Question: at which pressure does the lattice parameter a of Zr3HfS8 (P-4m2) reach 4.3914 Å, within 0.0040 Å? We answer this with GFN1-xTB calculations in tblite 0.8.0. The list of possible settings is fixed: 0, 1.5, 3 and 6 GPa. Runs at other settings are not possible.

We start at 0 GPa. The result is 4.4277 Å. So far the result is too high. From physics, pressure usually shortens the lattice parameters. The next setting is chosen on the side this points to. 1.5 GPa gives 4.4047 Å.

A straight line through the last two runs reaches the target at about 2.4 GPa. The nearest available setting is 3 GPa, which gives 4.3828 Å. The search ends without a match. The target, 4.3914 Å, falls between the results for the neighbouring settings 1.5 GPa and 3 GPa. Both miss it by more than the tolerance. 3 GPa comes closest, at 4.3828 Å. Interpolating linearly gives about 2.4 GPa.

Here is the full list of runs. The order is the order in which they were made.

```
pressure (GPa),a (Å)
0,4.4277
1.5,4.4047
3,4.3828
```